Which of the crystals that contain magnesium has the wanted minimum direct gap

We look for a crystal among 13 crystals that contain magnesium with a minimum direct gap of 3.4 eV. A deviation of up to 0.1 eV is accepted. Each candidate is calculated separately with VASP 6.6.1 at the TPSS level. Before these calculations, all structures had been relaxed with r2SCAN.

Each candidate comes with a known mean atomic mass, shown here.

```
candidate   structure  mean atomic mass (u)
MgZnO2             Cm                    30
Mg2Zn3CdO6       Pmmm                    38
Mg3Te2Se         C222                    68
Mg2CdWSe6        Imm2                    82
MgCd2HgS4          Cm                    72
Mg3Zn2O5         C2/m                    28
MgZnCd2Se4         Cm                    79
Ba2MgWO6        Fm-3m                    58
LaLuMgO4         I4mm                    57
MgSiP2O8         Amm2                    20
MgZnO2           R-3m                    30
MgCd2HgSe4         Cm                    96
Mg2CdWO6         Imm2                    44
```

The choice is guided by earlier results for crystals that contain magnesium. They show that a higher mean atomic mass mostly comes with a smaller minimum direct gap.

1. Candidate 1 is MgZnO2 (Cm). It gives 1.9 eV.
2. The value falls short. MgSiP2O8 has a lower mean atomic mass, namely 20 u. We calculate it and get 3.9 eV.
3. Drawing a straight line through the last two results gives a mean atomic mass of about 22 u. We pick Mg3Zn2O5, whose mean atomic mass of 28 u is closest. It gives 3.4 eV.

This is the crystal the search was after. It took three runs to find it.